Runs with Stillinger-Weber in LAMMPS 22 Jul 2025 search for the biaxial strain in the (0001) plane that brings the volume per atom of ZnCd5Te6 (P31m) to 33.0 Å³, within 0.1 Å³. Runs are possible only at -2, -1, 0, +1 and +2 %.

Run one: −1 %, giving 32.6 Å³. The value so far is too low. Since stretching a crystal usually gives it more volume, the next setting is 0 %. It gives 33.0 Å³. Close enough to 33.0 Å³. The search stops after two runs.